This section concerns the strain along [110] under uniaxial stress needed for the transverse strain of FeCoNi5Pt (P4/mmm) to reach -0.676 %, within a tolerance of 0.090 %. I ran EAM calculations in LAMMPS 22 Jul 2025 at successive settings. Calculations can be carried out only at the following settings: -2.4, -1.2, +1.2 and +2.4 %.

I began at -1.2 % and obtained 0.433 %.

The value obtained so far was too high. Since a crystal that is stretched in one direction usually shrinks across it, I chose +1.2 % as the next setting, which gave -0.455 %.

The result approached the target but did not reach it. Going on to +2.4 % gave -0.928 %.

Neither +1.2 % nor +2.4 % brought the result within the tolerance, although these adjacent settings bracket the target of -0.676 %. The best of the two is +1.2 %, at -0.455 %. By linear interpolation, the target would be met at approximately +1.8 %.